# The effective electron mass of Na2CO3 (C2/m) as a function of share of Na replaced by Li

We search for the share of Na replaced by Li that brings the effective electron mass of Na2CO3 (C2/m) to 0.788 mₑ within 0.040 mₑ, using PBEsol in VASP. Runs are available at 0, 25, 50, 75 and 100 % and at no other setting.

Our first run uses 25 % and returns 0.670 mₑ.

This is too low, and one run does not show which way to go, so we try 50 % next. It gives 0.698 mₑ.

The last step goes the right way but not far enough, so we continue to 75 %. It gives 0.798 mₑ.

This is within the tolerance, so the search ends.